## A target shear modulus among crystals that contain zinc

For a set of 13 crystals that contain zinc, the task is to find one with a shear modulus of 59.88 GPa, within 2.00 GPa. Candidates are calculated one by one with MACE-MPA-0+D3(BJ) in MACE.

Values of formation energy from earlier calculations are collected for all candidates in the following table.

\begin{tabular}{lr}
\hline
candidate & formation energy (eV/atom) \\
\hline
Mg3Zn2CdS6 (P3m1) & -1.1340 \\
ZnSnO3 (R3m) & -1.6103 \\
CaZn3O4 (Amm2) & -1.8904 \\
ZnBe3TeSe2S (Cm) & -0.6434 \\
La2ZnO4 (I4/mmm) & -2.9895 \\
ZnSnSe2 (R3m) & -0.4199 \\
Mg3ZnSe4 (P3m1) & -1.1019 \\
ScZn2Al2InO8 (C2/m) & -2.5574 \\
MgZnCdO3 (Cmc2\_1) & -1.8511 \\
Zn2Ag4Si2S5O3 (P1) & -0.9165 \\
Mg3Zn2CdTe6 (P3m1) & -0.5745 \\
Zn2CdHgS4 (Pm) & -0.6243 \\
Zn3CdO4 (R-3m) & -1.3906 \\
\hline
\end{tabular}

The next candidate was chosen using a trend from earlier results for crystals that contain zinc: a higher formation energy mostly goes with a lower shear modulus. Starting with ZnBe3TeSe2S, the calculated shear modulus is 38.69 GPa. The value lies below the target. The next candidate, Zn3CdO4, has a lower formation energy of -1.3906 eV/atom and gives 60.20 GPa. This crystal is therefore the one the search was looking for.